**Strain along [110] under uniaxial stress and the transverse strain of MgO (rock salt)**

At which strain along [110] under uniaxial stress does the transverse strain of MgO (rock salt) come to 0.35 %, within 0.04 %? I used rigid-ion Morse calculations in LAMMPS to find out. The answer has to come from runs at -1.5, -0.75, +0.75 and +1.5 %, as I cannot run at any other setting.

The first run, at +0.75 %, gives -0.18 %. The current value is too low. From physics, a crystal that is stretched in one direction usually shrinks across it. The next setting is therefore -0.75 %, and there the value is 0.19 %. A straight line through the last two runs reaches the target at about -1.40 %. The nearest setting available is -1.5 %, which gives 0.38 %. That is close enough to 0.35 %. The search ends at -1.5 %, with 0.38 %.